Task: find the biaxial strain in the (100) plane at which the maximum zone-centre phonon frequency without LO shift of Al4GaSb5 (Imm2) reaches 314.54 cm⁻¹, within 0.50 cm⁻¹. Calculations use PBEsol in VASP 6.6.1. The run grid is fixed at -0.75, 0, +0.75 and +1.5 %. Points between these settings cannot be run.

First run, at 0 %: 317.78 cm⁻¹.

The value is above target. To find the direction, we run at +0.75 %. Result: 314.60 cm⁻¹. That meets the target of 314.54 cm⁻¹ within the tolerance. No further runs are needed.